We wanted to find the share of Ge replaced by Si at which the lattice parameter a of GeSn (I-4m2) came to 4.2058 Å, within 0.0050 Å, and answered this with PBEsol calculations in GPAW. The available settings were 0, 33.3, 66.7 and 100 %, and no calculations were made between or beyond them.

At 66.7 %, the first calculation gave 4.2463 Å. As the first value was too high and its trend unknown, a second run was made at 33.3 %, which gave 4.2795 Å. Since the last step had gone the wrong way, we tried 100 % instead, which gave 4.2085 Å. With the result inside the tolerance around the target of 4.2058 Å, the search finished after three runs.